There are 11 crystals that contain aluminium to choose from, and the goal is a minimum direct gap of 2.041 eV within 0.100 eV. Candidates are calculated in turn with PBEsol+D3(BJ)-ATM in the unnamed plane-wave code.

Earlier calculations give the mean nearest-neighbour distance for every candidate, listed below.

<table>
<tr><th>candidate</th><th>mean nearest-neighbour distance (Å)</th></tr>
<tr><td>Al3AsP2 (P3m1)</td><td>2.36</td></tr>
<tr><td>Al2AsP (P3m1)</td><td>2.38</td></tr>
<tr><td>AlGaIn2O6 (P-6m2)</td><td>1.95</td></tr>
<tr><td>LiAlO2 (P4_12_12)</td><td>1.80</td></tr>
<tr><td>Al4GaAs4P (R3m)</td><td>2.41</td></tr>
<tr><td>LiAlO2 (R-3m)</td><td>1.95</td></tr>
<tr><td>YAlO3 (cubic perovskite)</td><td>1.98</td></tr>
<tr><td>AlGaIn2S6 (P-6m2)</td><td>2.41</td></tr>
<tr><td>YAlO3 (I4/mcm)</td><td>1.95</td></tr>
<tr><td>YAlO3 (R-3c)</td><td>1.95</td></tr>
<tr><td>AlSb (zinc blende)</td><td>2.64</td></tr>
</table>

Among crystals that contain aluminium, a larger mean nearest-neighbour distance has mostly gone with a smaller minimum direct gap in earlier results, so the next candidate is chosen accordingly.

For LiAlO2 (P4_12_12), the first candidate, the result is 4.745 eV.

The result is above the target, so I moved to a crystal with a larger mean nearest-neighbour distance, namely Al3AsP2 at 2.36 Å. It gives 2.396 eV.

Too high. The next candidate is Al4GaAs4P, whose mean nearest-neighbour distance is larger at 2.41 Å, and it gives 1.479 eV.

That is too low, so the next pick has a smaller mean nearest-neighbour distance: Al2AsP, with 2.38 Å. It gives 1.872 eV.

The closest we got was 1.872 eV for Al2AsP. Based on the computed values and the rule the search followed, the mean nearest-neighbour distance we are looking for should lie between 2.36 Å and 2.38 Å. There is no untried candidate in that range, so the search stops here.